Goal: a lattice parameter b of 7.2648 Å for CaCdBr4 (single layer), within 0.0100 Å, set by share of Ca replaced by Sr. All runs are PBE calculations in GPAW. Calculations can be set up at 0, 25, 50, 75 and 100 % and at no other settings.

A first calculation at 75 % yields 7.3969 Å.

The value is above target. To find the direction, the next run is at 25 %: 7.2621 Å.

This is close enough to 7.2648 Å. The search is complete.

By interpolation, the setting for exactly 7.2648 Å is about 26.0 %.